For ZrS2 (single layer), the aim is to find the strain along a shortest lattice vector under uniaxial stress at which the maximum zone-centre phonon frequency without LO shift comes to 285.68 cm⁻¹ within 0.50 cm⁻¹. Calculations with GFN1-xTB, carried out in tblite, settle the matter. The calculations, however, can be carried out only at the settings -1.5, -0.75, 0, +0.75 and +1.5 %, and the answer must therefore be sought among these values.

The search opens with a run at 0 %, which gives 283.10 cm⁻¹.

Being too low, this calls for a change of setting, but its direction cannot be told from one run. A second run at -0.75 % gives 285.46 cm⁻¹. With this value inside the tolerance, the search comes to an end.